Search among crystals that contain fluorine for a crystal with a prescribed minimum direct gap

Among 9 crystals that contain fluorine, we searched for one with a minimum direct gap of 2.5 eV, within 0.2 eV, calculating one candidate at a time with SIESTA at the vdW-DF level. Earlier calculations provide the volume per atom for every candidate, as summarized below.

```
candidate	structure	volume per atom (Å³)
Cs2NiF6	Fm-3m	19.77
CaF2	fluorite	14.32
CaF2	Pmc2_1	14.85
RbKGeF6	P3m1	16.30
Cs2PdF6	Fm-3m	20.50
BaF2	fluorite	20.42
CaF2	Pnma	13.24
BaF2	Pnma	18.84
Cs2PtF6	Fm-3m	20.51
```

The choice among the candidates is guided by earlier results for crystals that contain fluorine, in which a larger volume per atom mostly came with a smaller minimum direct gap.

For the first candidate, CaF2 (fluorite), the calculation gives 7.4 eV. The value lies above the target, and the next candidate, BaF2 (fluorite), has a larger volume per atom of 20.42 Å³. It yields 6.6 eV. As the result is too high, Cs2PtF6 was taken next because of its larger volume per atom, 20.51 Å³, and it gives 2.6 eV. This matches the target of 2.5 eV within the tolerance, so this crystal is the one in question.